Among 11 oxygen interstitials, one is sought whose defect formation energy lies within 0.200 eV of -1.845 eV. The defect formation energy is obtained candidate by candidate from PBE calculations in VASP.

The table below lists the maximum shift of a host atom for each candidate, taken from earlier calculations.

```
candidate,crystal structure,defect,max. shift of a host atom (Å)
CsRbGeF6,F-43m,"O interstitial, cell of 37 atoms",1.037
PbTe,rock salt,"O interstitial, cell of 33 atoms",0.709
Al5As3P2,R3m,"O interstitial, cell of 41 atoms",0.393
Zr3HfO8,I-42m,"O interstitial, cell of 25 atoms",0.907
YScSi2O7,C2,"O interstitial, cell of 34 atoms",0.909
MnZn3,Cu3Au type,"O interstitial, cell of 33 atoms",0.240
Ir2RuWO8,Cmmm,"O interstitial, cell of 25 atoms",0.716
In3AsP2,I-4m2,"O interstitial, cell of 31 atoms",0.602
Si2GeSnO8,C2,"O interstitial, cell of 25 atoms",0.698
LaZnPO,Pmmn,"O interstitial, +0.5% biaxial strain in the (100) plane, cell of 33 atoms",0.428
Sc2AlInO6,R3,"O interstitial, cell of 41 atoms",0.644
```

Within oxygen interstitials, earlier work shows that a higher defect formation energy is mostly found together with a larger maximum shift of a host atom, and candidates are chosen accordingly. The first candidate is the O interstitial in YScSi2O7, with a defect formation energy of 1.735 eV. With the result above the target, the O interstitial in LaZnPO follows, having a maximum shift of a host atom of 0.428 Å, which is smaller. Its result is -1.900 eV. That result is within the tolerance, and this crystal is therefore the one sought.